The aim was to find, among 10 crystals that contain carbon, a crystal whose Debye temperature equals 648 K to within 20 K. Each candidate was calculated in turn using PET-OMat-S in UPET. The following table gives the known mean atomic mass of each candidate.

| candidate | mean atomic mass (u) |
|---|---|
| TiSi4C5 (R3m) | 22.03 |
| TaWC2 (P4/mmm) | 97.20 |
| TaSi5SnC5 (P3) | 41.68 |
| TaCr2CN2 (P3m1) | 54.16 |
| Ta6AlSiC4 (P-6m2) | 99.07 |
| Si7C (P-43m) | 26.08 |
| TaVC2 (P4/mmm) | 63.98 |
| Hf4CN (Cmmm) | 123.33 |
| CrC (rock salt) | 32.00 |
| ErTiC4 (Pmmm) | 43.86 |

In previous work on crystals that contain carbon, crystals with a higher mean atomic mass were found for the most part to have a lower Debye temperature. This observation informed the order in which candidates were examined. The first candidate, Ta6AlSiC4, gave a Debye temperature of 465 K. To raise the value, a candidate with a lower mean atomic mass was selected. TaVC2, with 63.98 u, gave 652 K. This crystal thus satisfies the target of 648 K and concludes the search.